Search over pressure for a specified lattice parameter a of Sr2HfTiO6 (P4/mmm)

This memo sets out a search for the pressure giving Sr2HfTiO6 (P4/mmm) a lattice parameter a of 5.62 Å within 0.01 Å, using PET-MAD-S 1.6 calculations in UPET. Only the settings 0, 4, 8 and 12 GPa are available for calculation.

At 0 GPa the result is 5.66 Å. The value so far is too high. Since pressure usually shortens the lattice parameters, the next setting is 4 GPa, on the side this indicates. It gives 5.62 Å. The value falls within tolerance, which concludes the search after two runs.